Candidate films that contain gallium for a prescribed ionisation energy

Among 8 films that contain gallium, the aim is to find one with an ionisation energy of 4.75 eV, within 0.01 eV. The ionisation energy is calculated with PBE in GPAW, one candidate at a time. The mean nearest-neighbour distance of every candidate is known from earlier calculations. The following table collects these values.

```
candidate,crystal structure,film,mean nearest-neighbour distance (Å)
CaAl2GaAs(11-20),P3m1,4.2 Å,2.64
Ga5Sb4As(100),Imm2,4.3 Å,2.57
AlGaSbAs(11-20),P3m1,6.3 Å,2.52
Ga2InSbAs2(11-20),P3m1,8.6 Å,2.55
Ga2In3As5(010),Cm,4.2 Å,2.52
Ga3Sb2As(11-20),P3m1,6.4 Å,2.59
GaCuTe2(110),I-42d,8.6 Å,2.57
GaSb(110),zinc blende,4.4 Å,2.64
```

For films that contain gallium, the ionisation energy has mostly decreased as the mean nearest-neighbour distance increased in earlier results. The choice of the next candidate follows this pattern. First, AlGaSbAs(11-20) is examined. Its ionisation energy is 5.06 eV. The target lies below this value. The next crystal should have a larger mean nearest-neighbour distance, and Ga5Sb4As(100), at 2.57 Å, is chosen. Its result is 4.93 eV. Since the result is too high, a candidate with a larger mean nearest-neighbour distance is chosen. Ga3Sb2As(11-20) has a mean nearest-neighbour distance of 2.59 Å and gives 4.75 eV. This crystal is therefore the one sought, and the search ends.